**Tuning the work function of TiNiCu (I4mm) by thickness of a film with (110) faces**

For TiNiCu (I4mm), the thickness of a film with (110) faces is sought at which the work function equals 4.213 eV within a tolerance of 0.008 eV. The work function is calculated with PBE using SIESTA. Calculations are available only at 4.4, 6.6, 8.9 and 11.1 Å.

The first run, at 4.4 Å, gives 4.090 eV. A value that is too low at the very edge of the range leaves only one direction open. Accordingly, 6.6 Å is tried next, with a result of 4.184 eV.

The result approached the target without reaching it, so the search continues in the same direction. At 8.9 Å the value is 4.210 eV. With this result inside the tolerance, the search is complete after three runs.